### Screening of crystals of the Cu3Au type for a target elastic constant C11

Calculations with optB86b-vdW in VASP 6.6.1 were run one candidate at a time to find which of 9 crystals of the Cu3Au type gives an elastic constant C11 of 184.6 GPa within 9.0 GPa.

Earlier calculations had given the following values of mean nearest-neighbour distance for the candidates.

```json
[
  {"candidate": "ThSn3", "mean nearest-neighbour distance (Å)": 3.3433},
  {"candidate": "ScGa3", "mean nearest-neighbour distance (Å)": 2.8870},
  {"candidate": "ScIn3", "mean nearest-neighbour distance (Å)": 3.1764},
  {"candidate": "FeNi3", "mean nearest-neighbour distance (Å)": 2.4834},
  {"candidate": "ScSi3", "mean nearest-neighbour distance (Å)": 2.8019},
  {"candidate": "FePt3", "mean nearest-neighbour distance (Å)": 2.7483},
  {"candidate": "ScAl3", "mean nearest-neighbour distance (Å)": 2.8925},
  {"candidate": "Ni3Pt", "mean nearest-neighbour distance (Å)": 2.5653},
  {"candidate": "ScIr3", "mean nearest-neighbour distance (Å)": 2.7756}
]
```

Among crystals of the Cu3Au type, earlier data showed mean nearest-neighbour distance and elastic constant C11 mostly moving in opposite directions: a larger mean nearest-neighbour distance usually meant a lower elastic constant C11. Candidates were picked accordingly. The search started with ThSn3, which gave 101.2 GPa. To bring the value up, a smaller mean nearest-neighbour distance was needed. ScIn3, at 3.1764 Å, was calculated and returned 95.1 GPa. For ScIn3, the value went the wrong way despite the mean nearest-neighbour distance. Other factors evidently played a part, and the search went on. Since the value fell short of the target, ScAl3 was chosen for its smaller mean nearest-neighbour distance of 2.8925 Å. The result was 179.6 GPa. The result met the target of 184.6 GPa within the tolerance, so this was the crystal being sought.